The target is a lattice parameter a of 2.685 Å for PtRu9 (P-6m2), within 0.001 Å, and the variable to adjust is the pressure. Each run was a calculation with PBEsol in VASP. Because the available runs cover just 0, 2.5, 5 and 10 GPa, the question can only be answered to the resolution of these settings.

I started at 0 GPa, which gives 2.698 Å. It is known that pressure usually shortens the lattice parameters. As the result up to this point was too high, this pointed towards 2.5 GPa, which gave 2.692 Å. The last two runs, joined by a straight line, point to about 5.4 GPa. At 5 GPa, the closest setting to that, the value is 2.685 Å. This is close enough to 2.685 Å to meet the tolerance, and so the search ended.